At which biaxial strain in the (0001) plane does the mean nearest-neighbour distance of Zn7Te5Se2 (R3m) reach 2.5794 Å, within 0.0020 Å? This is determined here through PBE calculations in VASP. Calculations are available only at the following settings: -2.4, -1.6, -0.8 and 0 %.

Starting at 0 %, the value obtained is 2.5916 Å.

At this stage the result is too high. It is known that stretching a crystal usually moves its atoms apart. The search therefore moves to -0.8 %, where the value is 2.5826 Å.

The last step went in the right direction but not far enough, so -1.6 % is tried next. It gives 2.5737 Å.

The search ends without a suitable setting. Settings -1.6 % and -0.8 % are adjacent and bracket the target of 2.5794 Å, but both results fall outside the tolerance. Of the two, -0.8 % comes closest, at 2.5826 Å. A straight line between them would meet the target near -1.09 %.

Table of all runs, listed in the order of execution:

| strain (%) | mean nearest-neighbour distance (Å) |
|---|---|
| 0 | 2.5916 |
| -0.8 | 2.5826 |
| -1.6 | 2.5737 |